**Finding the share of Ba replaced by Sr that gives BaTiO3 (R3m) a desired lattice parameter a**

At which share of Ba replaced by Sr does the lattice parameter a of BaTiO3 (R3m) come to 5.6426 Å, within 0.0080 Å? We settle this by calculations with MACE-MPA-0 in MACE 0.3.16. Calculations are available only at the following settings: 0, 33.3, 66.7 and 100 %.

Starting at 100 %, the result is 5.5861 Å. The opening run was placed at the edge of the range of settings. Its result fell short of the target, which leaves only the settings on one side to explore. Moving to 33.3 % gives 5.6915 Å. A linear estimate from the last two points puts the target near 64 %, so we run at 66.7 %, the closest setting, and obtain 5.6387 Å. The result lies within the tolerance of the target value, so no further runs are needed.

It is useful to see these runs side by side, so the table below repeats each of them in the order in which it was made.

| share replaced (%) | a (Å) |
|---|---|
| 100 | 5.5861 |
| 33.3 | 5.6915 |
| 66.7 | 5.6387 |